Finding a crystal with a target Debye temperature among crystals that contain lead

The aim is to find which of 8 crystals that contain lead has a Debye temperature of 280 K within 9 K. Calculations with SevenNet-0 in SevenNet 0.13.0 treat the candidates one after the other.

We list the mean nearest-neighbour distance of all candidates, taken from earlier calculations, in the table below.

| candidate | structure | mean nearest-neighbour distance (Å) |
|---|---|---|
| Zn5PbTe6 | P3m1 | 2.7165 |
| Pb3Se2S | P-3m1 | 3.0628 |
| SrTi2PbO6 | Fm-3m | 2.1427 |
| Ba2TiPbO6 | P4mm | 2.1649 |
| Hf3Fe3Ge2Pb | P-62m | 2.5687 |
| Zn2PbO4 | Cmmm | 2.0063 |
| La4Sn3PbO4 | I4mm | 2.6251 |
| SnPbB2O6 | R-3 | 1.5769 |

The choice of candidates follows a trend seen in earlier results for crystals that contain lead. In these, a larger mean nearest-neighbour distance usually comes with a lower Debye temperature.

The first candidate is La4Sn3PbO4, whose Debye temperature comes out at 174 K. The value falls short of the target. We therefore choose SrTi2PbO6, whose mean nearest-neighbour distance is smaller at 2.1427 Å, and obtain 536 K. A linear estimate from the last two results places the target near a mean nearest-neighbour distance of 2.4838 Å. The nearest remaining candidate, Hf3Fe3Ge2Pb with 2.5687 Å, yields 239 K. Since the result is too low, the next candidate has a smaller mean nearest-neighbour distance. Ba2TiPbO6 (2.1649 Å) gives 400 K. The results to date and the search rule narrow the mean nearest-neighbour distance of the wanted crystal to the range from 2.1649 Å to 2.5687 Å. No candidate that we have not yet tried falls within it, so the search stops after four runs. The closest value comes from Hf3Fe3Ge2Pb, at 239 K.